**Locating a crystal with a chosen formation energy among crystals of space group P-6 that contain phosphorus**

The question here is which of 13 crystals of space group P-6 that contain phosphorus has a formation energy of -0.35 eV/atom to within 0.04 eV/atom. We calculate the formation energy candidate by candidate with PET-OMat-S, using UPET.

We start from the mean nearest-neighbour distance values of the candidates, which earlier calculations have already provided.

```
candidate	mean nearest-neighbour distance (Å)
Ta2VP3	2.419
Ca3Hg3As2P	2.933
Ca3Ag3SbP2	2.830
Sr3Hg3As2P	3.042
Si3Ge3P8	2.293
Ba3Hg3As2P	3.157
Ca3Ag3As2P	2.815
Si3Sn3P8	2.351
Ca3Ag3AsP2	2.793
Ca6Ag6As5P	2.833
Ca3Au3Sb2P	2.828
Si3Pb3P8	2.382
Mn3Ni3AsP2	2.299
```

Among crystals of space group P-6 that contain phosphorus, a larger mean nearest-neighbour distance has mostly gone together with a lower formation energy in earlier results. This trend guides which candidate we try next.

First in line is Ca3Au3Sb2P. Its formation energy is -0.77 eV/atom. The value lies below the target, so we move to Ta2VP3, whose smaller mean nearest-neighbour distance of 2.419 Å should help. It gives -0.28 eV/atom. Since the value is too high, the next candidate should have a larger mean nearest-neighbour distance. We chose Ca3Ag3AsP2, with 2.793 Å, and found -0.76 eV/atom. Our results, together with the rule that guided the search, narrow the mean nearest-neighbour distance of the wanted crystal to a window from 2.419 Å to 2.793 Å. No untried candidate lies in that window, so the search ends here after three runs. The closest result was -0.28 eV/atom for Ta2VP3.